The search described below seeks the biaxial strain in the (100) plane at which Ba2CrCuF8 (Fmmm) has a strain normal to the plane of 0.7 %, within 0.1 %, with every run done with PBE in VASP 6.6.1. Runs are available at -1.5, -0.75, +0.75 and +1.5 % and at no other settings, which means the setting in question can only be one of these.

The search begins at +1.5 %, where the result is -1.3 %.

It is known that a crystal that is stretched in a plane usually gets thinner across it. With the current value too low, this pointed the search toward -0.75 %, and the run there gave 0.7 %. This lies within the tolerance, so the search ends here after two runs.